# SiO2 (P4_12_12): locating a target minimum direct gap as a function of biaxial strain in the (001) plane

A target minimum direct gap of 5.527 eV for SiO2 (P4_12_12), within 0.005 eV, is approached by varying the biaxial strain in the (001) plane, with each run computed using PBEsol in VASP. The search was confined to the discrete settings -1.5, -0.75, 0, +0.75 and +1.5 %.

The first run, at -1.5 %, gives 5.602 eV. The value from the first run at an extreme setting was found to be too high, which left settings on one side only. -0.75 % was taken next and gave 5.577 eV. From a straight line through the two most recent results, the target is expected at about +0.75 %. At +0.75 %, the nearest available setting, 5.526 eV is obtained. The tolerance is therefore satisfied, and the search was completed after three runs.